Finding which of the 15 crystals that contain aluminium has a band gap of 0.554 eV, within 0.060 eV, meant calculating the candidates one after the other, which I did with PBE+D3(BJ) in GPAW. The geometries come from an earlier relaxation with PBE, not from these calculations. For every candidate the mean atomic mass was already available, as the table below shows.

```
candidate,structure,mean atomic mass (u)
Al2AsP,R3m,40
Al3InSb4,Pmm2,85
Al2GaBN4,Aem2,24
AlGa2As3,P3m1,65
AlInAsN,Pmm2,58
BaAlCdSi2,P3m1,67
Al5GaAs6,Pmm2,55
AlIn3Sb4,Amm2,107
Al3Ga3AsP5,Pmm2,43
Al3GaIn2Sb6,Cm,93
Al3SbAs2,Imm2,59
AlGa2As2P,I-4m2,58
AlGa2Sb2As,P3m1,81
Al2PN,P3m1,25
AlGa4In3As8,Pm,78
```

For crystals that contain aluminium, earlier results show the mean atomic mass and band gap mostly move in opposite directions: where the mean atomic mass is higher, the band gap is mostly smaller. That guided the choice.

1. The search began with Al3SbAs2, at 1.124 eV.
2. To bring the value down, the next candidate needed a higher mean atomic mass, so I took AlGa4In3As8 (78 u), which gave 0.000 eV.
3. On a straight line through the previous two points the target falls at a mean atomic mass of about 69 u. Taking the nearest candidate left, BaAlCdSi2 (67 u), gave 0.000 eV.
4. Being too low, the result pointed to a crystal with a lower mean atomic mass. That was AlGa2As3, at 65 u, with a result of 0.570 eV.

That matches 0.554 eV, so this crystal is the one the search was after.